Runs with HSE06@PBE in GPAW were carried out on GaInS2 (R3m) to find the biaxial strain in the (0001) plane that gives a minimum direct gap of 2.17 eV, within 0.05 eV. Prior to these calculations, all structures were relaxed with PBE+D3(BJ). The runs are limited to -2, -1, 0, +1 and +2 %, and no other settings can be calculated.

A first run was made at 0 %, giving 1.65 eV.
The result is too low. Since one run does not show which way to go, a second run was made at -1 %, giving 1.90 eV.
Drawing a straight line through the last two results gives about -2.1 % for the target. At -2 %, the nearest setting available, 2.14 eV was found.
This agrees with the target of 2.17 eV within the tolerance. The search is therefore completed, after three runs.